The search covers 10 crystals of space group Pmm2. The target is a longitudinal speed of sound of 4.46 km/s with a tolerance of 0.02 km/s, and each candidate is calculated singly with EAM in LAMMPS.

The table below lists the candidates together with their mean atomic mass, which is already known.

```json
[
  {"candidate": "FeCoNiPd", "mean atomic mass (u)": 70.0},
  {"candidate": "Co4Ni5Cu3", "mean atomic mass (u)": 60.0},
  {"candidate": "CoNi2Pd", "mean atomic mass (u)": 70.7},
  {"candidate": "Fe3CoNi5Pt3", "mean atomic mass (u)": 92.1},
  {"candidate": "Co2Ni3Pd2Pt", "mean atomic mass (u)": 87.7},
  {"candidate": "AlCoNiPt", "mean atomic mass (u)": 84.9},
  {"candidate": "CoCu3", "mean atomic mass (u)": 62.4},
  {"candidate": "Ni2AgAu", "mean atomic mass (u)": 105.6},
  {"candidate": "Co3Ni2Pd3", "mean atomic mass (u)": 76.7},
  {"candidate": "Fe3Ni4Pd2Pt3", "mean atomic mass (u)": 100.0}
]
```

Earlier results for crystals of space group Pmm2 show that the mean atomic mass and the longitudinal speed of sound mostly move in opposite directions. This trend guides the choice of candidates.

First, Co2Ni3Pd2Pt is examined. Its longitudinal speed of sound is 4.71 km/s. Since the result is too high, a candidate with a higher mean atomic mass is chosen. Fe3Ni4Pd2Pt3 has a mean atomic mass of 100.0 u and gives 4.35 km/s. Drawing a straight line through the two latest results gives a mean atomic mass of roughly 96.2 u. Among those left, Fe3CoNi5Pt3 lies nearest, at 92.1 u. It yields 4.47 km/s. It meets the target of 4.46 km/s within the tolerance. The search ends after three runs.